### Setting pressure so that BaCaHf2O6 (P4/mmm) has the wanted band gap

This search concerns BaCaHf2O6 (P4/mmm): which pressure gives a band gap of 3.68 eV, within 0.01 eV? Each run is a PBE calculation in FLEUR MaX-R8.1. Only the settings 0, 3, 6 and 9 GPa are available, so the search is limited to these values.

First setting: 6 GPa. Result: 3.71 eV. Too high so far. To learn which way to move, we add a run at 9 GPa, which gives 3.74 eV. Following a straight line through the two latest results, the target should lie near 3.0 GPa. The run at 3 GPa, the nearest setting, gives 3.68 eV. That result is close enough to the target of 3.68 eV, and we stop after three runs.